## Finding the biaxial strain in the (11-20) plane that gives Al3As2P (P3m1) a set band gap

The band gap of Al3As2P (P3m1) depends on the biaxial strain in the (11-20) plane. We look for the setting that gives 1.395 eV, within 0.005 eV. Each run uses PBE in GPAW. Only a fixed set of settings is available: 0, +0.5, +1 and +1.5 %.

We start at +0.5 %. The result is 1.362 eV.

The result lies too low. A single run cannot show the trend. We test +1 % and get 1.329 eV.

The last two runs give a linear estimate of about 0.00 %. We choose 0 %, the closest setting, and find 1.396 eV.

This is close enough. We end the search here.